We search for the biaxial strain in its plane that brings the maximum zone-centre phonon frequency without LO shift of Sb2Te3 (single layer) to 175.02 cm⁻¹ ± 0.70 cm⁻¹. All runs use PBE in GPAW. The available settings are -2, -1, 0, +1 and +2 %. No other settings can be run.

At 0 %, the first run gives 169.76 cm⁻¹. This is too low. One run does not show which way to go, so a second run is made at -2 %. It gives 177.32 cm⁻¹. A linear estimate from the last two runs puts the target near -1.4 %. We run at -1 %, the closest setting, and get 173.62 cm⁻¹. The results for -2 % and -1 % lie on either side of 175.02 cm⁻¹. The two settings are neighbours, and both results miss the tolerance. -1 % is the closest, with 173.62 cm⁻¹. A straight line between the results reaches the target at roughly -1.4 %.